For ZrNF (half-Heusler), we look for the strain along [001] under uniaxial stress that brings the uniaxial stress to -3.92 GPa, to within 0.40 GPa, using PET-OMat-S calculations in UPET. For this, the options are -1, -0.5, +0.5 and +1 %, with nothing outside that list.

First up is +0.5 %, giving 1.88 GPa. -1 % comes next, because the value is too high and more stretching needs more tensile stress. This run gives -3.69 GPa. This is close enough to -3.92 GPa, and the search ends.